The question addressed was which of 8 point defects in crystals that contain tantalum attains a defect formation energy of 6.2 eV, within 0.2 eV. The defect formation energy was calculated successively for single candidates, using LDA with GPAW.

Values of maximum shift of a host atom from earlier calculations are collected below for all candidates.

| candidate | crystal structure | defect | max. shift of a host atom (Å) |
|---|---|---|---|
| TaB2 | P6/mmm | H interstitial, cell of 25 atoms | 0.06 |
| Ta2NbC3 | P-3m1 | Nb vacancy, cell of 23 atoms | 0.10 |
| Ti4TaNb2Al9 | Pmmm | Ta-on-Nb antisite (site 1 of 2), cell of 32 atoms | 0.01 |
| TaNbWC3 | I4mm | W-on-Ta antisite, cell of 30 atoms | 0.05 |
| Ta2Si | I4/mcm | Si vacancy, cell of 23 atoms | 0.08 |
| Ba3SrTa2O9 | P-3m1 | O vacancy (6-fold site), cell of 29 atoms | 0.18 |
| Ti2TaRu3 | P4/mmm | Ta-on-Ti antisite, cell of 24 atoms | 0.02 |
| TaWMo3P5 | P3m1 | Mo vacancy (site 1 of 3), cell of 29 atoms | 0.09 |

The selection is guided by earlier results for point defects in crystals that contain tantalum, in which a larger maximum shift of a host atom mostly went with a higher defect formation energy.

The search was started with the Ta-on-Nb antisite in Ti4TaNb2Al9. Its defect formation energy was found to be 0.1 eV. Since the last result was too low, a candidate with a larger maximum shift of a host atom was taken. For the O vacancy in Ba3SrTa2O9 (0.18 Å), 6.6 eV was obtained. The value exceeds the target. Accordingly, the Nb vacancy in Ta2NbC3, whose maximum shift of a host atom is smaller at 0.10 Å, was calculated next and yielded 5.0 eV. The search was ended without a match. From the results obtained so far and the rule by which the search was guided, the maximum shift of a host atom of the wanted crystal is expected to lie between 0.10 Å and 0.18 Å, but none of the untried candidates falls in that interval. The closest result was obtained for the O vacancy in Ba3SrTa2O9, with 6.6 eV.